This search seeks the biaxial strain in the (10-10) plane for which MgTe (wurtzite) has a band gap of 1.868 eV, with a tolerance of 0.030 eV. Each run is a PBEsol calculation performed in FLEUR. Within this study, a crystal can be evaluated at 0, +1.5, +3 and +4.5 % only.

A first calculation is made at 0 % and returns 2.384 eV. The first run lay at the limit of the available settings, and its value is too high. Of the settings left, +1.5 % is taken next. The result is 2.236 eV. According to a linear estimate based on the last two runs, the target should be met at about +5.2 %. At +4.5 %, the nearest setting that can be used, the result is 1.871 eV. This value satisfies the tolerance, and the search therefore ends.